Adjusting the number of layers to reach a wanted electron affinity in HfSe2 (CdI2 type)

Exercise: find the number of layers for which the electron affinity of HfSe2 (CdI2 type) equals 5.037 eV to within 0.006 eV. We use PBE, as implemented in CP2K. The geometries used here come from an earlier relaxation with PBE+D3(BJ). Runs are possible only at the settings 1, 2, 3 and 4 layers.

A first calculation at 2 layers yields 4.999 eV. We are below the target. To find the direction, we make a second run at 1 layer. It yields 4.934 eV. Going that way made things worse. So we go the other way, to 3 layers, and obtain 5.034 eV. We are done. The setting 3 layers gives 5.034 eV, which meets the target of 5.037 eV. In total we needed three runs.

The table that follows repeats each run described above. The runs are given in the order in which they were made.

\begin{tabular}{lr}
\hline
layers & electron affinity (eV) \\
\hline
2 & 4.999 \\
1 & 4.934 \\
3 & 5.034 \\
\hline
\end{tabular}